Which biaxial strain in the (001) plane gives ScGe2SbTe2 (P4mm) a density of 6.739 g/cm³, within 0.007 g/cm³? We answer this with PBEsol calculations in VASP 6.6.1. Here the calculation accepts only a few settings, namely -1, -0.5, 0, +0.5 and +1 %.

Our first setting is 0 %. It gives 6.781 g/cm³.

So far the result is too high. We know that stretching a crystal usually lowers its density. This points us to +0.5 %, and the run there gives 6.743 g/cm³. This is within the tolerance, so the search stops here.